Calculations with PBE, performed in VASP 6.6.1 for one candidate at a time, are used to find which of 15 films that contain indium has a surface energy of 0.552 J/m² to within 0.040 J/m².

The mean nearest-neighbour distance of each candidate is known from earlier calculations and is listed below.

```
candidate        crystal structure    film  mean nearest-neighbour distance (Å)
LuInO3(100)                   C2/m  11.7 Å                                 2.16
GaInSb2(11-20)                 R3m   9.1 Å                                 2.73
ZnInNiSb(11-20)               P3m1   4.2 Å                                 2.52
InCuTe2(11-20)                P3m1   6.6 Å                                 2.62
InAg(11-20)                WC type   4.9 Å                                 2.87
ScInO3(001)                   C2/m  13.3 Å                                 2.10
In2Si2O7(110)                 C2/m   5.2 Å                                 1.74
InAu(110)                   P4/mmm  13.4 Å                                 2.98
InPb(11-20)                   R-3m  14.0 Å                                 3.32
In5As2P3(11-20)                R3m   4.3 Å                                 2.55
Sc3In2N5(100)                 C2/m   4.7 Å                                 2.14
In2Ge2O7(110)                 C2/m  16.0 Å                                 1.84
AlGaInP3(11-20)               P3m1   6.0 Å                                 2.39
ScInCu2(110)               Heusler   9.1 Å                                 2.75
InP(11-20)                wurtzite   6.3 Å                                 2.55
```

For films that contain indium, earlier results indicate that the surface energy is mostly lower where the mean nearest-neighbour distance is larger. This trend is used to choose the next candidate.

The first candidate is Sc3In2N5(100), with a calculated surface energy of 2.099 J/m².

Since the result is too high, the search moves to a larger mean nearest-neighbour distance. The candidate InAu(110), whose mean nearest-neighbour distance is 2.98 Å, gives 0.311 J/m².

A straight line through the last two results puts the target at a mean nearest-neighbour distance of about 2.87 Å. Of the remaining candidates, InAg(11-20) comes closest, at 2.87 Å, and gives 0.530 J/m².

This result matches the target within the tolerance, so the crystal is the one being looked for. The search required three runs.